PBEsol calculations in the unnamed plane-wave code are run on 10 point defects in crystals that contain oxygen, one at a time, until one shows a change in volume per atom of 3.56 % within 0.20 %. The distance to the site's neighbours of every candidate is known from earlier calculations and listed below.

\begin{tabular}{lrrr}
\hline
candidate & crystal structure & defect & mean distance to neighbours (Å) \\
\hline
SrTa2O6 & P4/mmm & Hf-doped, cell of 36 atoms & 2.062 \\
BaSrTa2O6 & P4/mmm & N-doped, cell of 40 atoms & 1.956 \\
SiGe3O8 & C2 & 16.7\% Bi & 2.111 \\
Ti2O & CdI2 type & 5.56\% N & 2.073 \\
AlGaO3 & R32 & Hg-doped, cell of 40 atoms & 2.219 \\
RuO2 & P4\_2/mnm & Mo-doped, cell of 24 atoms & 1.947 \\
PbSb2S3O3 & Cm & Ge-doped, cell of 27 atoms & 1.857 \\
SrHfTiPbO6 & I-4 & Ni-doped, cell of 40 atoms & 1.899 \\
VO2 & P4\_2/mnm & 12.5\% Co & 1.900 \\
IrO2 & rutile & Zn-doped, cell of 24 atoms & 2.021 \\
\hline
\end{tabular}

Among point defects in crystals that contain oxygen, a larger distance to the site's neighbours has mostly gone with a larger change in volume per atom in earlier results, and the search uses this. The first calculation, for Ti2O with 5.56% N, gives a change in volume per atom of 0.11 %. The value is too low. Moving to a larger distance to the site's neighbours, we take Hg-doped AlGaO3, whose distance to the site's neighbours is 2.219 Å, and obtain 3.55 %. The result meets the target, so this crystal ends the search.